**Target lattice parameter a of AlBiO3 (R3c) via control of pressure**

The question is at which pressure the lattice parameter a of AlBiO3 (R3c) equals 5.2886 Å, to within 0.0040 Å. It is answered by PBEsol calculations carried out in GPAW 26.7.0. Runs are available only at the following settings: 0, 2.5, 5 and 10 GPa.

Starting at 0 GPa, the result is 5.3745 Å. The current result is too high. It is known that pressure usually shortens the lattice parameters. Accordingly, 2.5 GPa is chosen next. Result: 5.3496 Å. A straight line through the last two runs reaches the target at about 8.6 GPa. The nearest available setting is 10 GPa, which gives 5.2869 Å. This value lies within the tolerance around the target of 5.2886 Å, so the search stops here.